Screening crystals that contain aluminium for a target formation energy

Out of 12 crystals that contain aluminium, we want the one with a formation energy of −2.30 eV/atom, within 0.02 eV/atom. Calculations use PBE+D3(BJ) in SIESTA and treat one candidate at a time.

The volume per atom of every candidate is already known from previous calculations. The values are collected here:

```
candidate          structure  volume per atom (Å³)
Al2SbP                 P-4m2                  24.6
AlGa3P4                P-43m                  20.5
AlAgSe2                I-42d                  24.7
Al2In3Sb2As3             R3m                  29.1
Al2GaInSb2As2           Pmm2                  27.6
AlP              zinc blende                  20.5
AlInO3                  R-3c                  10.1
AlCuSe2                I-42d                  21.9
Zn3AlGaN4                 Cc                  14.2
Al2Ga2In4Sb3As5         Amm2                  28.3
Al2SbAs                 P3m1                  26.2
Al3Ga3Sb4As2              Cm                  27.2
```

Previous results for crystals that contain aluminium indicate that the formation energy is mostly higher when the volume per atom is larger. That helps us choose among the candidates.

For Al2GaInSb2As2, the first crystal we calculate, the formation energy is −0.18 eV/atom. The value exceeds the target. Next is AlInO3, with a smaller volume per atom, namely 10.1 Å³. The calculation gives −2.31 eV/atom. This is the crystal that meets the target of −2.30 eV/atom, so the search is complete.